The aim is to find, among 12 crystals that contain germanium, one with a band gap of 1.12 eV (tolerance 0.20 eV). Candidates are calculated one by one using G0W0@PBE in VASP. All structures were relaxed with PBE in an earlier step, and were not relaxed again for these calculations. Each candidate's mean atomic mass, known in advance, is as follows.

```
candidate    structure  mean atomic mass (u)
MgGeN2            R-3m                  31.2
Si3GeC2S2O2         P1                  27.7
Hf2PdPtSiGe       Pmm2                 126.5
CaHgGeSe3          P-6                  91.7
SiGeN2O             Cc                  28.9
SiGe              Pmm2                  50.4
Si5Ge3            P3m1                  44.8
Ti2GeO6           C222                  29.4
SiGeN2O           P2_1                  28.9
In2SiGeO7           Cm                  40.2
Zr3GeO8          I-42m                  39.5
GeO2          I4_1/amd                  34.9
```

For crystals that contain germanium, earlier results link a higher mean atomic mass to a smaller band gap in most cases, so candidates were chosen with this in mind.

1. Starting with Zr3GeO8, the calculated band gap is 5.59 eV.
2. To bring the value down, a candidate with a higher mean atomic mass is needed. CaHgGeSe3, whose mean atomic mass is 91.7 u, gives 1.53 eV.
3. With the result too high, the next choice is Hf2PdPtSiGe, which has a higher mean atomic mass (126.5 u). The calculation gives 1.02 eV.

This crystal meets the target within the tolerance, and the search finished after three runs.